The aim was a mean nearest-neighbour distance of 2.785 Å for YMn6Sn6 (P6/mmm), within 0.001 Å, by adjusting the strain along [0001] under uniaxial stress. All runs were SevenNet-l3i5 calculations in SevenNet. The set-up only allows runs at -1.2, 0, +1.2 and +2.4 %, so I can't check any intermediate values.

The first run, at 0 %, gave 2.774 Å. Because stretching a crystal usually moves its atoms apart, a value that is too low tells you which side of the range to search. I therefore went to +2.4 % and got 2.785 Å. That falls within the tolerance, so no further runs were needed.